For NaSr2LaTi4O12 (P-42m), the aim is to locate the biaxial strain in the (001) plane at which the density equals 5.03 g/cm³ within 0.01 g/cm³. The runs below were done with r2SCAN+D3(BJ) in the unnamed code. Calculations for this entry are available only at -1.6, -0.8, 0, +0.8 and +1.6 %.

The first run, at 0 %, gives 5.14 g/cm³. So far the result is too high. It is known that stretching a crystal usually lowers its density, so +0.8 % is the natural next step, and it gives 5.09 g/cm³. By a linear estimate from the last two runs, the target should lie near +1.76 %. Using the closest available setting, +1.6 %, gives 5.04 g/cm³. This meets the target of 5.03 g/cm³ within the tolerance, and the search is complete.